# Search among crystals of space group R3m for a specified Young's modulus

The question is which of 16 crystals of space group R3m has a Young's modulus of 237.36 GPa, within 10.00 GPa. Candidates were calculated one after another with PET-MAD-S 1.6 using UPET. For each candidate, the mean nearest-neighbour distance is known from previous calculations and is shown in the table below.

```
candidate,mean nearest-neighbour distance (Å)
TiTa2NbC4,2.209
BaHfBiAs,2.962
GaIn6As5P2,2.564
Al3Ga4As7,2.455
LuAuPF,2.363
GaAuAsP,2.406
Si8GeSnC10,1.897
TaSi7C8,1.898
Al5As2P2N,2.252
MgSiAsP,2.343
Ga3In2Sb5,2.700
Zn4CdSeS4,2.364
Ti4VC2N3,2.106
GaIn4P5,2.493
Bi7As,2.926
AlB4As2P3,2.034
```

For crystals of space group R3m, earlier results indicate that the Young's modulus is mostly lower where the mean nearest-neighbour distance is larger. This was taken into account when the candidates were chosen. The calculation for GaAuAsP, taken first, gave 70.36 GPa. A crystal with a smaller mean nearest-neighbour distance was needed after this low value, and AlB4As2P3, at 2.034 Å, was calculated, giving 236.61 GPa. This crystal was therefore identified as the one sought, after two runs.